### Search over pressure for a set density in ScInO3 (R32)

Target: a density of 5.46 g/cm³ for ScInO3 (R32), within 0.01 g/cm³. The setting varied is pressure, and each run uses MACE-MPA-0 in MACE 0.3.16. The choice of setting is confined to 0, 2, 4, 6 and 8 GPa.

The first run, at 4 GPa, gives 5.59 g/cm³. Current value: too high. As pressure raises the density, the search turns to 2 GPa, which returns 5.52 g/cm³. The straight line through the two most recent runs meets the target at about 0.3 GPa. At 0 GPa, the nearest setting, the result is 5.46 g/cm³. That meets the target of 5.46 g/cm³ within the tolerance, and the search stops after three runs.